To find where the strain normal to the plane of YV2BiO8 (I-4m2) equals 1.878 % within 0.400 %, we vary the biaxial strain in the (110) plane and calculate each setting with PBEsol in VASP. We compute this quantity only at -3, -1.5, +1.5 and +3 %.

A first calculation at −3 % gives 4.283 %. Because a crystal that is stretched in a plane usually gets thinner across it and the present value is too high, we choose +1.5 % as the next setting. It gives −2.135 %. A linear estimate from the last two runs puts the target near −1.3 %, so we run at −1.5 %, the closest available setting, and obtain 2.139 %. With this value inside the tolerance around the target of 1.878 %, the search concludes.